We look for the pressure that gives K3Bi (Fm-3m) a minimum direct gap of 2.299 eV, within 0.020 eV, using GLLB-SC calculations in GPAW. All geometries had first been relaxed with r2SCAN, a different method from the one used here. The available runs cover 0, 0.5, 1 and 1.5 GPa and nothing in between.

The first run, at 0 GPa, gives 1.862 eV. With the first run at an extreme setting already falling short, the search can move in one direction only. It continues with 0.5 GPa and obtains 2.017 eV. Treating the change between the last two runs as linear, we expect the target near 1.41 GPa. The run at 1.5 GPa, the nearest available, gives 2.298 eV. The value meets the target of 2.299 eV within the tolerance. The search is complete after three runs.